Screening crystals of space group Pmmm by band gap

The search is for a crystal among 8 crystals of space group Pmmm whose band gap is 0.665 eV, within 0.030 eV. Candidates are calculated one at a time with vdW-DF-C09 in SIESTA. Relaxation of the crystal structures had been done with PBEsol before the present calculations. Below, each candidate is listed with its mean atomic mass, which is already known.

```
candidate,mean atomic mass (u)
Ga3Cd5,96.4
Cs2SnPbIBr5,111.8
Ge4Se3S,69.9
Cd4Se3S,89.8
YSc2AlN4,32.7
Pb4Se3S,137.2
Rb2SnPbIBr5,102.3
Zn2NiCu,63.2
```

Since earlier results for crystals of space group Pmmm mostly pair a higher mean atomic mass with a larger band gap, the candidates are chosen accordingly. First, YSc2AlN4 is calculated. Its band gap comes out as 0.178 eV. This is too low, so a crystal with a higher mean atomic mass comes next: Cd4Se3S, with a mean atomic mass of 89.8 u. It gives 0.000 eV. Contrary to the rule of thumb, the result for Cd4Se3S moved away from the target. The mean atomic mass does not settle the matter, so further candidates follow. To raise the value, a crystal with a higher mean atomic mass is needed. Cs2SnPbIBr5, with 111.8 u, gives 0.714 eV. A straight line through the last two results puts the target at a mean atomic mass of about 110.3 u. Among the crystals left, Rb2SnPbIBr5 comes nearest, with 102.3 u, and it gives 0.674 eV. It is thus the crystal that was looked for.